Calculations with PBE in VASP are used to find the biaxial strain in the (010) plane that brings the mean nearest-neighbour distance of AlGaAsP (Pmm2) to 2.391 Å, within 0.003 Å. Calculations can be done at -2.4, -1.2, 0, +1.2 and +2.4 % and at no other setting.

A first calculation at +1.2 % yields 2.435 Å.

It is known that stretching a crystal usually moves its atoms apart. With the current value too high, the search continues at 0 %, which yields 2.424 Å.

The last two runs, joined by a straight line, point to about -3.6 %. At -2.4 %, the nearest setting available, the result is 2.389 Å.

With this value the target of 2.391 Å is met, and no further run is needed.